Task: find which of 10 crystals of space group P4/mmm has a transverse speed of sound of 2.9 km/s, within 0.1 km/s. Transverse speed of sound is calculated one candidate at a time with MACE-MPA-0 in MACE.

The mean nearest-neighbour distance of each candidate is known from earlier calculations and is listed below.

```
candidate,mean nearest-neighbour distance (Å)
Ba2SrPbO,2.9194
YInN2,2.4044
Hf2NiIr,2.7879
TaCoRu2,2.6994
Al2NiRu,2.5598
Co2AgW,2.6136
AlGaFe2,2.4988
Ba2ZrNbO6,2.2613
ZrInN2,2.3284
La2Ga8Co,2.8440
```

For crystals of space group P4/mmm, earlier results link a larger mean nearest-neighbour distance to a lower transverse speed of sound in most cases. This trend guides which candidate comes next. The search starts with YInN2: transverse speed of sound is 3.6 km/s. The result is above target. Next is Co2AgW, with a larger mean nearest-neighbour distance of 2.6136 Å, giving 2.4 km/s. A straight-line estimate gives a mean nearest-neighbour distance of about 2.5264 Å. Of the remaining candidates, AlGaFe2 at 2.4988 Å is nearest. Result: 2.9 km/s. With this result inside the tolerance, this crystal is the answer. The search ends.